Which of 10 crystals of space group P31m has a maximum zone-centre phonon frequency without LO shift of 687.7 cm⁻¹, within a tolerance of 20.0 cm⁻¹? To answer this, the maximum zone-centre phonon frequency without LO shift is computed for each candidate in turn with PBE in VASP.

The mean nearest-neighbour distances of the candidates are known from previous calculations and are given below.

```
candidate	mean nearest-neighbour distance (Å)
Si5Sn	2.40
TiWN	2.08
AlGa2In3As6	2.54
Al5InN6	1.92
Si5GeC6	1.90
Al3Ga2InN6	1.94
Al3Ga2InP6	2.40
Al3Ga2InAs6	2.50
Al3Ga2InSb6	2.71
Al2In3BN6	1.83
```

The choice of candidates rests on earlier findings for crystals of space group P31m, according to which their mean nearest-neighbour distances and maximum zone-centre phonon frequencies without LO shift mostly vary in opposite directions. The first candidate is Al3Ga2InSb6, and its maximum zone-centre phonon frequency without LO shift comes out at 301.4 cm⁻¹. The value lies below the target. The next candidate is therefore TiWN, with a smaller mean nearest-neighbour distance of 2.08 Å, and its calculation yields 628.8 cm⁻¹. Joining the last two results by a straight line indicates a mean nearest-neighbour distance of roughly 1.97 Å for the target. The nearest remaining candidate is Al3Ga2InN6 (1.94 Å), which gives 681.0 cm⁻¹. This crystal is therefore the one sought, and the search concludes.